At which biaxial strain in its plane does the film height of GeBiSbSe4 (single layer) hit 10.13 Å, within 0.02 Å? We find out by running PBEsol calculations in VASP. We can run the calculations at -1.2, 0, +1.2 and +2.4 % and at no other settings.

Our first run is at 0 %. It comes out at 10.36 Å. Too high so far. One run is not enough to know which way to go, so a second one at -1.2 % follows, giving 10.50 Å. A straight line through the last two runs reaches the target at about +2.0 %. The nearest available setting is +2.4 %, which gives 10.12 Å. That result is within the tolerance, which wraps up the search after three runs.